The search covers 16 crystals that contain carbon, with a maximum zone-centre phonon frequency without LO shift of 790.35 cm⁻¹, within 20.00 cm⁻¹, as the aim. One candidate at a time is calculated with AM05 in SIESTA 5.4.2. The mean nearest-neighbour distance of each candidate, known from earlier calculations, is listed below.

| candidate | structure | mean nearest-neighbour distance (Å) |
|---|---|---|
| TaMoC2 | P4/mmm | 2.193 |
| TiSiC2 | P6_3mc | 1.936 |
| V2C | CdI2 type | 2.008 |
| Li2CO3 | P6_3/mcm | 1.584 |
| TaC | rock salt | 2.217 |
| Ga2CS | R3m | 2.071 |
| Ta2C | CdI2 type | 2.175 |
| WSiC2 | P6_3mc | 1.932 |
| K6SeC | R-3m | 3.047 |
| Zr2BC | R-3m | 2.359 |
| Nb2C | CdI2 type | 2.181 |
| HfTaC2 | P4/mmm | 2.253 |
| SiC | R-3m | 1.759 |
| TaNbC2 | P4/mmm | 2.219 |
| Li6SeC | R-3m | 2.226 |
| Li2Se3C | P6_3/mcm | 2.180 |

In crystals that contain carbon, as earlier results show, the maximum zone-centre phonon frequency without LO shift mostly falls as the mean nearest-neighbour distance rises, being lower where the mean nearest-neighbour distance is larger, and the choice follows this.

The first candidate is Ga2CS, with a maximum zone-centre phonon frequency without LO shift of 626.17 cm⁻¹. The result is too low, which points to a smaller mean nearest-neighbour distance. The next candidate is therefore WSiC2, with a mean nearest-neighbour distance of 1.932 Å, and it gives 795.93 cm⁻¹. This crystal is therefore the one sought, found after two runs.